**Locating a crystal with a chosen longitudinal speed of sound among crystals of space group Cm**

This protocol describes a search through 9 crystals of space group Cm for a longitudinal speed of sound of 4.832 km/s, within 0.090 km/s. The candidates are calculated one by one with the unnamed code at the PBEsol level. The following table gives, for each candidate, the volume per atom as found in earlier calculations.

| candidate | volume per atom (Å³) |
|---|---|
| Ge2SnTe2Se | 26.25 |
| Al2GaInSbAs3 | 25.57 |
| Al5InSbAs4P | 24.12 |
| Sc3AlInN5 | 10.90 |
| MgCu2SiSe3S | 20.67 |
| Mg2CdHg3S6 | 24.26 |
| Ga3SbAsP | 23.52 |
| Ge3Sn3Te3SeS2 | 25.55 |
| NbIn2SbO8 | 14.23 |

For crystals of space group Cm, earlier results indicate that the longitudinal speed of sound is mostly lower when the volume per atom is larger. The next candidate is chosen with this in mind.

We start with NbIn2SbO8 and obtain a longitudinal speed of sound of 6.006 km/s. That is too high, so a crystal with a larger volume per atom is next: MgCu2SiSe3S, with a volume per atom of 20.67 Å³. It gives 4.843 km/s. This crystal is therefore the one we were looking for, and the search ends after two runs.